Finding the pressure that gives TaMoS4 (P-6m2) a chosen lattice parameter c

Calculations with PBE+D3(BJ) in VASP locate the pressure at which the lattice parameter c of TaMoS4 (P-6m2) comes to 11.647 Å, accepting a deviation of 0.030 Å. We compute this quantity only at 0, 1.5, 3 and 6 GPa.

The search begins at 0 GPa, which yields 12.000 Å.

Because pressure usually shortens the lattice parameters and the present value is too high, we choose 3 GPa as the next setting. It gives 11.650 Å. With this value inside the tolerance around the target of 11.647 Å, the search concludes.